## Tuning the transverse strain of Ni (hcp) by strain along [1-100] under uniaxial stress

The question is at which strain along [1-100] under uniaxial stress the transverse strain of Ni (hcp) equals 0.47 %, to within 0.05 %. It is answered by PBEsol calculations carried out in VASP. Runs are available only at the following settings: -1.6, -0.8, +0.8 and +1.6 %.

First run: setting +0.8 %, result -0.23 %. As a crystal that is stretched in one direction usually shrinks across it, a value that is too low indicates on which side to continue. The next run uses -0.8 % and yields 0.24 %.

The last two results, joined by a straight line, put the target near -1.58 %. The run is made at -1.6 %, the closest available setting, and gives 0.48 %. This meets the target within the tolerance, which concludes the search.